## Work function among films with (10-10) faces

Among 13 films with (10-10) faces, one is sought whose work function equals 3.173 eV, to within 0.080 eV. Candidates are calculated one after another with PBEsol, using SIESTA 5.4.2. For each candidate the mean nearest-neighbour distance is known from prior calculations, as set out below.

| candidate | crystal structure | film | mean nearest-neighbour distance (Å) |
|---|---|---|---|
| Zn3Pb2(10-10) | – | 11 Å, Pb at the surface | 2.586 |
| MgCd2O3(10-10) | P-3m1 | 11.2 Å | 2.153 |
| YSc3Pb2(10-10) | – | 9 Å, Y at the surface | 3.011 |
| ZrHf3(10-10) | – | 11 Å, Zr at the surface | 3.090 |
| NiCu(10-10) | R-3m | 4.3 Å | 2.362 |
| PtBi(10-10) | NiAs type | 7.6 Å | 2.786 |
| CrAg2O2(10-10) | P-3m1 | 10.1 Å | 2.040 |
| Ge3Sn3Br2(10-10) | – | 11 Å, H-capped, Br at the surface | 2.511 |
| NiTe2(10-10) | CdI2 type | 13.3 Å | 2.538 |
| CoCuSn2(10-10) | P-3m1 | 13.8 Å | 2.523 |
| GeSn(10-10) | NiAs type | 6.7 Å | 2.867 |
| AuSn(10-10) | NiAs type | 7.5 Å | 2.794 |
| Ge3Sn3Cl2(10-10) | – | 11 Å, H-capped, Cl at the surface | 2.434 |

In films with (10-10) faces, a larger mean nearest-neighbour distance has usually been associated with a smaller work function. This observation, limited to films with (10-10) faces, guides the order in which candidates are examined.

Starting with GeSn(10-10), the calculated work function amounts to 4.446 eV.

Because this value is above the target, the next calculation concerns ZrHf3(10-10), whose mean nearest-neighbour distance is larger, at 3.090 Å. It returns 3.190 eV.

This crystal thus satisfies the condition of the search, which ends here.